We determine, with r2SCAN+rVV10 in the unnamed plane-wave code, the pressure at which ZnSn3O4 (P4mm) attains a lattice parameter c of 8.775 Å to within 0.050 Å. The accessible settings are restricted to 0, 1.5, 3, 4.5 and 6 GPa.

The run at 4.5 GPa returns 8.552 Å. The current value is too low, and pressure usually shortens the lattice parameters. The search therefore moves to 1.5 GPa, with 8.987 Å. From a straight line through the last two points, the target lies near 3.0 GPa. The run at 3 GPa, closest to it, yields 8.741 Å. This satisfies the tolerance, and the search is complete after three runs.